# How the biaxial strain in the (0001) plane must be set to reach the wanted density in ScZnGaO4 (R3m)

Which biaxial strain in the (0001) plane gives ScZnGaO4 (R3m) a density of 5.011 g/cm³, within 0.006 g/cm³? Runs with SevenNet-0+D3(BJ) in SevenNet 0.13.0 settle this. We may carry out runs at -0.75, 0, +0.75 and +1.5 % and at no intermediate or additional settings.

At −0.75 % the result is 5.095 g/cm³. At present the value is too high. It is known that stretching a crystal usually lowers its density, so the search moves to +0.75 %. This gives 5.014 g/cm³. This falls within the tolerance, which ends the search.